Search among crystals of four elements for a given longitudinal speed of sound

The question is which of 10 crystals of four elements has a longitudinal speed of sound of 5.141 km/s, within 0.050 km/s. The longitudinal speed of sound is calculated with PET-OMAD-S in UPET, one candidate after the other.

Below is the mean nearest-neighbour distance for each candidate. These values come from earlier calculations.

| candidate | mean nearest-neighbour distance (Å) |
|---|---|
| PdPtSnSb (P3m1) | 2.73 |
| BaSr3Br2N2 (Pm) | 2.77 |
| ZnPtTeSe (P4/mmm) | 2.68 |
| TiGeSnC (P3m1) | 2.18 |
| Na8Mg3InPb4 (P-6m2) | 3.14 |
| AlGa3Sb3P (Pm) | 2.51 |
| AlGa6Sb2As5 (Cm) | 2.48 |
| GaCuSeS (P-4) | 2.31 |
| CuRh2N2Cl2 (R3m) | 2.06 |
| Hf3Ti2SiC6 (P31m) | 2.08 |

Among crystals of four elements, a larger mean nearest-neighbour distance mostly goes with a lower longitudinal speed of sound. Earlier results show this, and the search uses it.

Candidate 1 is AlGa6Sb2As5, with a result of 4.470 km/s. The result is below the target. Next is TiGeSnC, whose mean nearest-neighbour distance is smaller, at 2.18 Å. It gives 4.720 km/s. Too low. We pick a candidate with a smaller mean nearest-neighbour distance, CuRh2N2Cl2 (2.06 Å). The result is 5.119 km/s. This is the crystal the search looked for.